Using HSE12s in the unnamed code, we calculate the density of 11 crystals of two elements one after another until one reaches 4.01 g/cm³ within 0.20 g/cm³. The following table gives the mean atomic mass of each candidate, available before the search.

| candidate | mean atomic mass (u) |
|---|---|
| InMo3 (P4/mmm) | 100.67 |
| Ti2Ni (I4/mcm) | 51.48 |
| BaGa2 (P6/mmm) | 92.26 |
| VO2 (P4_2/mnm) | 27.65 |
| TiO2 (rutile) | 26.62 |
| VS2 (rutile) | 38.35 |
| Al5Ag (C2/m) | 40.46 |
| SnO2 (rutile) | 50.24 |
| HgSe (rock salt) | 139.78 |
| ZrN (rock salt) | 52.62 |
| Pt2B (P4/mmm) | 133.66 |

Earlier results for crystals of two elements show that those with a higher mean atomic mass mostly have a higher density, and this trend guides the choice among the candidates.

The first candidate, VS2, gives 3.80 g/cm³.

The value falls short of the target, and we choose Al5Ag, whose mean atomic mass is higher at 40.46 u. It gives 4.04 g/cm³.

This crystal is the one sought, and the search ends.